This search covers 10 crystals that contain silicon. It seeks a minimum direct gap of 1.32 eV (tolerance 0.20 eV) and calculates it with PBE+D2 in ABINIT 10.8.3 for one candidate at a time. All crystal structures had first been relaxed with PBE. Known mean atomic masses of the candidates:

\begin{tabular}{lrr}
\hline
candidate & structure & mean atomic mass (u) \\
\hline
AlAgSi2N4 & I-4 & 30.88 \\
SiO2 & P6\_222 & 20.03 \\
SiO2 & C222\_1 & 20.03 \\
LiAlSi2N4 & I-4 & 18.27 \\
Si7Ge & Pmm2 & 33.65 \\
SiO2 & rutile & 20.03 \\
SiO2 & P3\_221 & 20.03 \\
SiO2 & C2/c & 20.03 \\
MgSc2SiO6 & P-6m2 & 23.83 \\
Si7Sn & Pmm2 & 39.41 \\
\hline
\end{tabular}

Among crystals that contain silicon, a higher mean atomic mass has mostly gone with a smaller minimum direct gap in earlier results, and the choice follows this.

Calculated first, SiO2 (C222_1) has a minimum direct gap of 5.52 eV.

The result exceeds the target, so the search moves to a higher mean atomic mass: Si7Ge (33.65 u) yields 0.70 eV.

Joining the last two results by a straight line points to a mean atomic mass of about 31.90 u. Among the rest, AlAgSi2N4, at 30.88 u, is closest. Its result is 2.54 eV.

No match found. The expected mean atomic mass runs from 30.88 u to 33.65 u, based on the results so far and the search rule. No untried candidate lies in this interval. The nearest result was that of Si7Ge, at 0.70 eV.